We search for the pressure that sets the band gap of CdSnO2 (P4mm) to 0.535 eV within 0.010 eV. Each run uses r2SCAN+D3(BJ) in GPAW 26.7.0. Calculations are available only at 0, 1, 2 and 3 GPa.

The first run, at 0 GPa, gives 0.622 eV. The first run used a setting at one end of the range and gave a value that is too high. Only settings on one side remain. The next run therefore uses 2 GPa, which gives 0.477 eV. Fitting a straight line to the last two points gives roughly 1.2 GPa. The nearest setting we can use is 1 GPa. It returns 0.540 eV. The search is complete after three runs, as this result lies within the tolerance.